This page records a search for the strain along [100] under uniaxial stress that brings the mean nearest-neighbour distance of TaNbAl12Mo2 (Pmmm) to 2.6636 Å (tolerance 0.0010 Å), using r2SCAN as implemented in VASP 6.6.1. Only the following settings can be computed: -3.6, -2.4, -1.2 and 0 %.

At -2.4 %, the initial calculation yields 2.6700 Å. So far the value is too high. It is known that stretching a crystal usually moves its atoms apart. The search therefore continues with -3.6 %, and the result is 2.6634 Å.

The result is within the tolerance, so no further runs are needed. The search required two runs in total. Between the runs, interpolation gives about -3.56 % as the setting for precisely 2.6636 Å.